## MgTe2 (Pa-3): matching a target minimum direct gap by varying the biaxial strain in the (111) plane

We searched for the biaxial strain in the (111) plane that gave MgTe2 (Pa-3) a minimum direct gap of 0.951 eV, within 0.006 eV. The calculations used LDA in GPAW 26.7.0. Before these calculations, the structures were relaxed with PBEsol. The answer had to come from runs at -1.5, 0, +1.5 and +3 %. Those were the only settings allowed.

We started at -1.5 %. The result was 0.917 eV. The first run had used the setting at one end of the range. Its result was too low. Only settings on one side were left. The next was 0 %. It gave 0.954 eV. This lay within the tolerance of the target, so we stopped.